It is asked at which biaxial strain in the (001) plane the mean nearest-neighbour distance of AlInAsP (Pmm2) reaches 2.463 Å, within 0.002 Å. The question is answered by calculations with SevenNet-l3i5 in SevenNet. The settings open to calculation are restricted to -4.5, -3, -1.5 and 0 %.

The search is begun at -3 %, where 2.449 Å is obtained. The value obtained so far is too low. Since stretching a crystal usually moves its atoms apart, the next run is made at 0 %, which gives 2.476 Å. A straight line drawn through the last two points meets the target at about -1.4 %. The next run is carried out at the nearest available setting, -1.5 %, with the result 2.462 Å. With this result the target of 2.463 Å is reached within the tolerance, and the search is ended.